# Screening crystals of space group P-43m that contain selenium for a target minimum direct gap

The goal is a minimum direct gap of 2.28 eV, to within 0.08 eV, among 11 crystals of space group P-43m that contain selenium. Candidates are calculated one after another with r2SCAN in the unnamed plane-wave code.

Previous calculations provide the volume per atom for each candidate, shown in the table.

\begin{tabular}{lr}
\hline
candidate & volume per atom (Å³) \\
\hline
NbAu3Se4 & 27.85 \\
Be4Se3O & 14.12 \\
Be4SeS3 & 15.09 \\
ZnBe3Se4 & 18.55 \\
TaCu3Se4 & 22.75 \\
Zn4SeS3 & 20.32 \\
Y4Sb2Se3 & 36.42 \\
NbCu3Se4 & 22.70 \\
Mg3ZnSe4 & 25.39 \\
ZnCd3Se4 & 27.20 \\
Cd4SeS3 & 26.21 \\
\hline
\end{tabular}

Guide for the choice: in earlier results for crystals of space group P-43m that contain selenium, the minimum direct gap was mostly smaller where the volume per atom was larger.

Starting with NbAu3Se4, the minimum direct gap comes out at 1.20 eV.

The value falls short of the target, so the next candidate has a smaller volume per atom. ZnBe3Se4, at 18.55 Å³, gives 3.17 eV.

A straight line through the last two results gives a target volume per atom of about 22.75 Å³. TaCu3Se4, at 22.75 Å³, is the closest one left and yields 2.24 eV.

The crystal fits the target 2.28 eV. The search is finished.